We want to find the biaxial strain in the (001) plane at which Sc2AsPO8 (I-4m2) attains a volume per atom of 10.868 Å³, to within 0.020 Å³. This is done with a series of calculations using r2SCAN in VASP. The calculations, however, can only be carried out at -1.5, -0.75, 0, +0.75 and +1.5 %, and at no other settings.

At 0 %, the initial run gives a value of 11.093 Å³.

The result up to this point is too high. It is known that stretching a crystal usually gives it more volume, so the setting has to be shifted accordingly, and with −1.5 % the calculation gives 10.868 Å³.

Since this is within the tolerance, no further runs are needed, and the search ends after two runs.